Using the unnamed code with PBEsol, we calculate the product of resistivity and mean free path of 11 elemental crystals one by one until one comes to 4.5 ×10⁻¹⁶ Ω m², within 0.1 ×10⁻¹⁶ Ω m². Earlier calculations already provide the volume per atom for every candidate, listed here.

```
candidate,structure,volume per atom (Å³)
In,I4/mmm,25.538
Ir,hcp,14.117
Ir,fcc,14.047
In,R-3m,25.605
Nb,bcc,17.483
In,Cmcm,25.768
Al,bcc,16.547
Au,fcc,17.001
Ir,P4_2/mnm,14.271
Nb,Fddd,17.833
In,hcp,25.768
```

The choice is guided by earlier results for elemental crystals: where the volume per atom is larger, the product of resistivity and mean free path is mostly larger as well. We begin with Nb (Fddd), which gives 5.0 ×10⁻¹⁶ Ω m². Since the value is above the target, we turn to Al, with a smaller volume per atom of 16.547 Å³. It returns 4.5 ×10⁻¹⁶ Ω m². The result is close enough to 4.5 ×10⁻¹⁶ Ω m², and this crystal completes the search.